11 crystals that contain nitrogen are candidates. Target minimum direct gap: 1.22 eV, within 0.10 eV. Each is calculated in turn with r2SCAN in VASP 6.6.1. Each candidate already has a calculated mean nearest-neighbour distance, listed below.

```
candidate   structure  mean nearest-neighbour distance (Å)
Al5GaN6          P3m1                                1.896
Sc2GaN3         P-3m1                                2.197
Ga4InN5          R-3m                                2.143
GaAl3N4            Pm                                1.893
AlB2PN2         I-4m2                                1.774
Zr2As3S12N         Pm                                2.102
Ga5P4N           Imm2                                2.204
Y2Ga3N5        I4/mmm                                2.031
GaInN2           R-3m                                2.194
NaNO3             R3m                                1.499
SrCa2AsN       P4/mmm                                2.616
```

In earlier results for crystals that contain nitrogen, the minimum direct gap is mostly smaller when the mean nearest-neighbour distance is larger. This is used to pick candidates.

Run 1 is Ga4InN5, with minimum direct gap at 1.45 eV. To bring the result down, GaInN2 was tried, having a larger mean nearest-neighbour distance of 2.194 Å. It gives 1.16 eV. It is within tolerance, so this is the crystal sought.